Among 10 crystals of space group P3m1, we look for one whose elastic constant C33 equals 257 GPa within 10 GPa. MACE 0.3.16 calculates the elastic constant C33 at the MACE-MPA-0 level for one candidate at a time.

The following table gives the mean nearest-neighbour distance of the candidates, taken from earlier calculations.

| candidate | mean nearest-neighbour distance (Å) |
|---|---|
| HfV2SiC2 | 2.1936 |
| Al7Si7Ge2 | 2.4384 |
| Zn3HgTe2SeS | 2.5459 |
| Si7GeC8 | 1.9077 |
| TaSi2C3 | 1.9513 |
| EuZn2AsP | 2.6058 |
| CoNiWSi6 | 2.3277 |
| AlNiRu | 2.4990 |
| Al2B2AsPN2 | 1.7918 |
| Al2InAs3 | 2.4983 |

Earlier results for crystals of space group P3m1 show that a larger mean nearest-neighbour distance mostly goes with a lower elastic constant C33. This guides the choice of the next candidate.

The first candidate is EuZn2AsP, with an elastic constant C33 of 98 GPa. To raise the value, we pick a crystal with a smaller mean nearest-neighbour distance, CoNiWSi6 at 2.3277 Å. It gives 252 GPa. This crystal meets the target of 257 GPa, so the search ends after two runs.